One candidate at a time, calculations with MEAM in LAMMPS determine the Young's modulus until one of 9 crystals with the fcc structure gives 110 GPa within 7 GPa. Earlier calculations give the mean nearest-neighbour distance of each candidate, as the following table lists.

| candidate | mean nearest-neighbour distance (Å) |
|---|---|
| Pd | 2.7500 |
| Ir | 2.7153 |
| Pt | 2.7700 |
| Cu | 2.5550 |
| Zr | 3.2052 |
| Al | 2.8600 |
| Li | 3.1092 |
| Co | 2.5007 |
| Mg | 3.2012 |

The search relies on a trend from earlier results for crystals with the fcc structure: where the mean nearest-neighbour distance is larger, the Young's modulus is mostly lower. The first candidate is Co. Its Young's modulus is 230 GPa. Since the value lies above the target, the search picks Ir, whose mean nearest-neighbour distance of 2.7153 Å is larger. It gives 562 GPa. Against the rule of thumb, Ir lands further from the target. The mean nearest-neighbour distance is not all that counts. Since the value lies above the target, the search picks Zr, whose mean nearest-neighbour distance of 3.2052 Å is larger. It gives 106 GPa. The crystal therefore fits the target, which ends the search.